The question is at which pressure the band gap of MgZn2SeS2 (P3m1) reaches 1.787 eV, within 0.010 eV. I answer it with PBEsol calculations in Quantum ESPRESSO. I relaxed the crystal structures beforehand with PBE, a different method from the one behind these values. Keep in mind that the setup allows 0, 1, 2, 3 and 4 GPa and nothing else.

The first result, at 0 GPa, is 1.572 eV. A value below the target came from the very first run, which used an extreme setting. Only the settings on the opposite side are left, and 2 GPa is tried next, giving 1.689 eV. Drawing a straight line through the last two results, I expect the target near 3.7 GPa. I run the nearest available setting, 4 GPa, and get 1.794 eV. This meets the target 1.787 eV within the tolerance, so no further runs are needed.

Here are all of those runs in one table, in the order I made them.

<table>
<tr><th>pressure (GPa)</th><th>band gap (eV)</th></tr>
<tr><td>0</td><td>1.572</td></tr>
<tr><td>2</td><td>1.689</td></tr>
<tr><td>4</td><td>1.794</td></tr>
</table>